The task is to find the shear strain between [0001] and [1-100] at which the mean nearest-neighbour distance of Mn3Sn (P6_3/mmc) reaches 2.4886 Å, within 0.0010 Å. We answer this with PBEsol calculations in the unnamed code. Runs can only be done at the following settings: 0, +1.2, +2.4 and +3.6 %.

Our starting point is 0 %, with a result of 2.4945 Å.

The first run used the setting at one end of the range, and its result was already too high. That leaves only the settings on one side, so the next run uses +2.4 %, which gives 2.4916 Å.

The last step went the right way but not far enough, so we go further, to +3.6 %. That gives 2.4862 Å.

No available setting hits the target. The settings +2.4 % and +3.6 % are neighbours, and 2.4886 Å falls between their results without either coming close enough. The best we have is +3.6 %, which gives 2.4862 Å. Interpolating linearly between them, the target would be reached at about +3.1 %.